The question is which of 12 crystals that contain silicon has a volume per atom of 12.4 Å³, within 0.7 Å³. The volume per atom is calculated with PBE in GPAW 26.7.0, one candidate at a time.

Already known for every crystal is the mean atomic mass, given in the table below.

```
candidate      structure  mean atomic mass (u)
SrSi2          CdI2 type                 47.93
HfTiSiC           Pmc2_1                 66.61
SiPb2Se4          P2_1/c                108.34
HfPdRuSi2          I-4m2                 88.43
ZnCu4HgSi2Se8         C2                 75.51
CoNiSiGe          P2_1/m                 54.59
SiSnC4              P3m1                 32.47
BaCaSi4             P2/m                 48.29
SiGe2                 Pm                 57.78
HfSi2C3           P6_3mc                 45.12
SiGePb4           P4/mmm                154.92
CoPtRuSi6           I4mm                 58.18
```

For crystals that contain silicon, earlier results suggest that a higher mean atomic mass usually comes with a larger volume per atom, so the choice follows that trend.

For HfPdRuSi2, the first candidate, the calculation gives 15.6 Å³. That is too high, so a crystal with a lower mean atomic mass comes next: ZnCu4HgSi2Se8, whose mean atomic mass is 75.51 u. It gives 22.7 Å³. Here ZnCu4HgSi2Se8 breaks the rule of thumb, moving away from the target, so more than mean atomic mass matters. Since the result is above the target, I picked SiSnC4, with a lower mean atomic mass of 32.47 u, and got 10.6 Å³. A straight line through the last two results puts the target at a mean atomic mass of about 38.87 u. Of those left, HfSi2C3 comes nearest (45.12 u), and it gives 12.4 Å³. It falls within the tolerance, so the crystal has been found.